For ZrHf4Ti3O4 (Cm), the aim is a strain normal to the plane of 0.78 %, within 0.10 %. The question is what biaxial strain in the (010) plane gets there, and MACE-MPA-0 calculations in MACE answer it. The search is confined to -1.6, -0.8, +0.8 and +1.6 %, as these are the only settings at which runs can be made.

Starting at +0.8 %, the calculation gives -0.68 %.

It is well established that a crystal that is stretched in a plane usually gets thinner across it. Given that the current value is too low, -0.8 % is the natural next choice, and it yields 0.71 %.

Close enough: the search is complete.